Finding the thickness of a film with (0001) faces at which ScAu3 (P6_3/mmc) reaches a target surface energy

Exercise: at which thickness of a film with (0001) faces does the surface energy of ScAu3 (P6_3/mmc) reach 0.874 J/m², within 0.008 J/m²? Calculations with PBE in VASP answer this. The search is restricted to 4.8, 7.2, 9.6 and 12 Å, since no other settings can be run.

The first run, at 7.2 Å, gives 1.013 J/m².

One run above the target fixes no direction, so a second is made at 4.8 Å, giving 0.873 J/m². This is within the tolerance, and the search stops here, after two runs.